I looked for a crystal among 8 crystals that contain cobalt with a Young's modulus of 185.92 GPa within 3.00 GPa, calculating one candidate at a time with MACE-MPA-0 in MACE 0.3.16. The volume per atom for each candidate, from earlier calculations:

```
candidate	structure	volume per atom (Å³)
CoCu	NiAs type	11.43
Fe2CoRu	P4/mmm	12.33
Co4AgRh	P-6	12.88
CdCoO2	P4/mmm	12.11
FeCoPdPt	Pmmm	13.80
CoNi2Ru	Cmmm	11.86
Zr12AlInCo2Sb2	P-6	20.98
Al5Co3	Im-3m	12.40
```

The choice of candidates rests on earlier results for crystals that contain cobalt: those with a larger volume per atom mostly have a lower Young's modulus. I started with Al5Co3. Its Young's modulus comes out as 180.18 GPa. Too low. I moved to a smaller volume per atom with CdCoO2 (12.11 Å³), which gives 185.86 GPa. This is the crystal I was looking for, so the search ends here.